Worked example: finding the pressure at which LiF (rock salt) reaches a chosen volume per atom

We want the pressure that brings the volume per atom of LiF (rock salt) to 7.621 Å³, with a tolerance of 0.020 Å³. To find it, we run calculations with r2SCAN in VASP at several settings. Keep in mind that results can be obtained for 0, 1.5, 3, 4.5 and 6 GPa only, so those are the settings we can check.

At 0 GPa, the first calculation gives 7.876 Å³. The value so far is too high. Since pressure lowers the volume per atom, the next setting should be 1.5 GPa. It gives 7.741 Å³. A linear estimate from the last two runs puts the target at roughly 2.8 GPa. The nearest setting we can use is 3 GPa, which gives 7.614 Å³. We are within the tolerance now, and the search stops.